Pressure needed for a target minimum direct gap in Cs2PbCl6 (Fm-3m)

Target: minimum direct gap of Cs2PbCl6 (Fm-3m) at 0.99 eV ± 0.03 eV. Variable: pressure. Method PBEsol, program Elk. Structures relaxed beforehand with PBE. Runs are available only at 0, 1.5, 3 and 6 GPa.

At 6 GPa: 0.79 eV.
Result of the first run is below the target. That run already sat at the limit of the range, so the search can only move one way. 3 GPa gives 0.98 eV.
The result is close enough to 0.99 eV. Search ends.